The mean nearest-neighbour distance of SiC2N4 (Pn-3m) is to be brought to 1.2608 Å, within 0.0005 Å, by choosing the pressure. Each run is an r2SCAN calculation in the unnamed plane-wave code. Only 0, 1, 2, 3 and 4 GPa may be used as settings for the runs.

We start at 0 GPa and obtain 1.2680 Å. The current result is too high. Given that pressure usually brings the atoms closer together, 1 GPa is the sensible next choice, and it yields 1.2652 Å. A linear estimate from the last two runs puts the target near 2.6 GPa. We take the closest setting, 3 GPa, and obtain 1.2598 Å. With the target between the values at 1 GPa and 3 GPa, we take 2 GPa and find 1.2625 Å. Between the neighbouring settings 2 GPa and 3 GPa the result passes 1.2608 Å, but neither comes within the tolerance. The best available is 3 GPa, giving 1.2598 Å. Drawing a straight line between the two results, the target would be reached at about 2.6 GPa.